Picking a crystal by its entropy at 298 K from among crystals of space group Pm-3m that contain chlorine

My aim was a crystal with an entropy at 298 K of 36.3 J/(K·mol of atoms), within 0.9 J/(K·mol of atoms), chosen from 13 crystals of space group Pm-3m that contain chlorine. I calculated each candidate's entropy at 298 K in turn with PBEsol in Quantum ESPRESSO. Before choosing, it helps to look at the mean nearest-neighbour distance of the candidates, which earlier calculations have already supplied. The table below gathers them.

<table>
<tr><th>candidate</th><th>mean nearest-neighbour distance (Å)</th></tr>
<tr><td>KNa3Cl4</td><td>2.91</td></tr>
<tr><td>Rb4ICl3</td><td>3.40</td></tr>
<tr><td>NaAg3Cl4</td><td>2.74</td></tr>
<tr><td>Rb4BrCl3</td><td>3.31</td></tr>
<tr><td>Rb4Br3Cl</td><td>3.39</td></tr>
<tr><td>K4H3Cl</td><td>2.93</td></tr>
<tr><td>Na4ICl3</td><td>2.94</td></tr>
<tr><td>CsK3Cl4</td><td>3.23</td></tr>
<tr><td>Na4Br3Cl</td><td>2.93</td></tr>
<tr><td>K4HCl3</td><td>3.07</td></tr>
<tr><td>Na4BrCl3</td><td>2.85</td></tr>
<tr><td>Li4BrCl3</td><td>2.58</td></tr>
<tr><td>K4ICl3</td><td>3.24</td></tr>
</table>

To pick the next candidate, I leaned on a pattern seen in earlier results for crystals of space group Pm-3m that contain chlorine: where the mean nearest-neighbour distance is larger, the entropy at 298 K is mostly higher as well.

I began with Rb4Br3Cl and got 52.9 J/(K·mol of atoms).

The value is too high, so the next candidate has a smaller mean nearest-neighbour distance: NaAg3Cl4, at 2.74 Å, giving 44.4 J/(K·mol of atoms).

The result is above the target, so I picked Li4BrCl3, whose mean nearest-neighbour distance is smaller at 2.58 Å. It gives 31.6 J/(K·mol of atoms).

After three runs, the search ends without a match. Going by the results so far and the rule I used to steer the search, the crystal I was after should have a mean nearest-neighbour distance between 2.58 Å and 2.74 Å. Yet none of the candidates I had not tried falls in that range. The closest I came was Li4BrCl3, at 31.6 J/(K·mol of atoms).